Choosing among crystals of four elements by density

The task is to find, among 15 crystals of four elements, one with a density of 7.8 g/cm³ within 0.2 g/cm³. Candidates are calculated one after another using SevenNet-l3i5 in SevenNet.

The table below lists the mean atomic mass of each candidate, which is already known.

| candidate | structure | mean atomic mass (u) |
|---|---|---|
| Al2GaBAs4 | Cm | 54 |
| Lu2YAlO6 | P4/mmm | 56 |
| ZrTi2Pb3O9 | P4/mmm | 64 |
| ZrTiGe2O8 | C222 | 34 |
| YScSi2O7 | C2 | 27 |
| La2YAlO6 | R-3 | 49 |
| Mg2ZrTiO6 | P4/mmm | 28 |
| CaHfAl2O6 | Imm2 | 37 |
| ZrHfNb2O8 | Pmm2 | 49 |
| Na2HIO | Pnma | 38 |
| GaH3NF3 | Aem2 | 18 |
| Pt2Ru2SiGe | R3m | 116 |
| Sr2HfTiO6 | P4/mmm | 50 |
| Y2Sc2AlN5 | R3m | 36 |
| ScTaSiGe | Pmc2_1 | 82 |

In earlier results for crystals of four elements, crystals with a higher mean atomic mass have usually had a higher density. The search makes use of this trend.

1. The search begins with Lu2YAlO6, for which the result is 6.4 g/cm³.
2. The value lies below the target, and the next choice is therefore ZrTi2Pb3O9, with a higher mean atomic mass of 64 u. Its result is 7.9 g/cm³.

That is within the tolerance, so the search ends here after two runs.